### The biaxial strain in the (001) plane at which SrSnO3 (P4/mbm) has the wanted volume per atom

Which biaxial strain in the (001) plane puts the volume per atom of SrSnO3 (P4/mbm) at 13.33 Å³, within 0.02 Å³? Calculations with MACE-MPA-0+D3(BJ) in MACE 0.3.16 settle it. Runs are only available at -2.25, -1.5, -0.75 and 0 %.

The first run, at 0 %, gives 13.45 Å³. Since stretching a crystal usually gives it more volume and the value so far is too high, −1.5 % is the next setting to try. It gives 13.19 Å³.

Drawing a straight line through the last two results gives about −0.69 %. At −0.75 %, the closest setting, the result is 13.32 Å³. That is within the tolerance, so the search stops here.